The aim is to find the biaxial strain in the (0001) plane at which the density of states near the Fermi level of CoNiMoSi3 (R3m) reaches 0.750 states/eV per atom, to within 0.008 states/eV per atom. The density of states near the Fermi level is calculated with PBE in VASP. Each structure had first been relaxed with PBEsol. Calculations are available only at the following settings: -0.8, 0, +0.8 and +1.6 %.

The first run, at −0.8 %, gives 0.588 states/eV per atom. With the first value too low at an end of the available range, all remaining settings lie on one side of it. Next comes +0.8 %, at which the result is 0.697 states/eV per atom. On a straight line through the two latest runs, the target falls at about +1.58 %. At +1.6 %, the nearest setting, the value is 0.751 states/eV per atom. That is close enough to 0.750 states/eV per atom, and no further runs are made. In total three runs were needed.